ScAl2BiO6 (R3): adjusting biaxial strain in the (0001) plane to reach a given volume per atom

At what biaxial strain in the (0001) plane does the volume per atom of ScAl2BiO6 (R3) reach 10.84 Å³, within 0.02 Å³? We answer this with SevenNet-l3i5 calculations in SevenNet 0.13.0. The settings open to us are limited to 0, +1, +2 and +3 %.

The first run, at 0 %, gives 10.68 Å³. Stretching a crystal usually gives it more volume, as is well established. With the value too low, the search moves to +1 % and obtains 10.83 Å³. That meets the tolerance, and the search finishes after two runs.